# Ge3N4 (P6_3/m): adjusting the strain along [1-100] under uniaxial stress to reach a given volume per atom

Our question concerns Ge3N4 (P6_3/m): what strain along [1-100] under uniaxial stress brings its volume per atom to 12.28 Å³, give or take 0.01 Å³? To find out, we run PBEsol calculations in VASP. The set of possible settings is fixed: runs can be made at -2.25, -1.5, -0.75 and 0 %, but not at any other value.

As a starting point we take 0 %, and the result is 12.36 Å³.
Our current result is too high, and we know that stretching a crystal usually gives it more volume. This tells us which side of the range to search, and the next run, with −0.75 %, gives 12.32 Å³.
If we draw a straight line through the two most recent results, it meets the target near −1.50 %. We therefore run at −1.5 %, the closest setting we can use, and get 12.28 Å³.
This lies within the tolerance of the target, so the search ends here.